Calculations with r2SCAN in VASP are used to determine the strain along [0001] under uniaxial stress at which HfNbAlC (P-3m1) has a volume per atom of 15.507 Å³, within 0.020 Å³. Runs can be carried out at -1.5, 0, +1.5 and +3 %, and at no other settings.

For the first run, at -1.5 %, the value obtained is 15.378 Å³. As the result is too low and stretching a crystal usually gives it more volume, the search moves to 0 %. That run gives 15.499 Å³. Since the target of 15.507 Å³ is met within the tolerance, the search stops here.